Candidates: 15 films that contain nitrogen. Wanted: an ionisation energy of 5.24 eV, allowing 0.10 eV. Each is calculated in turn with HSE06@PBE in GPAW 26.7.0. The crystal structures used here come from relaxations done with PBE.

The candidates and their band gaps, known from earlier runs:

| candidate | crystal structure | film | band gap (eV) |
|---|---|---|---|
| MgHfN2(110) | I-42d | 8.6 Å | 2.372 |
| InAlN2(010) | Pmc2_1 | 17.4 Å | 1.980 |
| B2PN(11-20) | R3m | 8.7 Å | 1.191 |
| AlIn5N6(10-10) | P31m | 15.8 Å | 1.223 |
| BaSiN2(001) | Cmce | 7.7 Å | 2.689 |
| MgSiN2(010) | Pna2_1 | 6.5 Å | 3.896 |
| AlGaInN3(11-20) | P3m1 | 4.9 Å | 1.684 |
| Ga3InN4(10-10) | – | 11 Å, In at the surface | 1.385 |
| BN(110) | zinc blende | 10.3 Å | 3.962 |
| LiSi2N3(110) | Cmc2_1 | 9.2 Å | 4.938 |
| Ga2PN(11-20) | – | 8 Å, N at the surface | 1.808 |
| Ge2SiN4(010) | P2_1/m | 7.6 Å | 2.110 |
| Al2InN3(11-20) | P3m1 | 8.1 Å | 2.135 |
| AlGa2P2N(010) | – | 7 Å, P at the surface | 2.547 |
| LiZnN(110) | half-Heusler | 7.0 Å | 1.469 |

Within films that contain nitrogen, earlier results suggest that a larger band gap mostly means a higher ionisation energy. Candidates picked with that in mind. Run 1: AlIn5N6(10-10), with an ionisation energy of 6.00 eV. Going to a smaller band gap because the value is too high: B2PN(11-20), band gap 1.191 eV, result 5.28 eV. Match found: this is the crystal that was looked for. Search closed.